For Y2Br3N (Ibam), we look for the pressure that gives a density of 5.05 g/cm³, to within 0.02 g/cm³. Each run is a SevenNet-l3i5 calculation in SevenNet. Only the settings 0, 1.5, 3 and 4.5 GPa are open to calculation, and no values in between can be tried.

We begin at 1.5 GPa and obtain 4.92 g/cm³.

So far the value is too low. Physics gives a clear hint here: pressure raises the density. Following that hint, we move to 3 GPa and obtain 5.04 g/cm³. This result lies within the tolerance, which completes the search.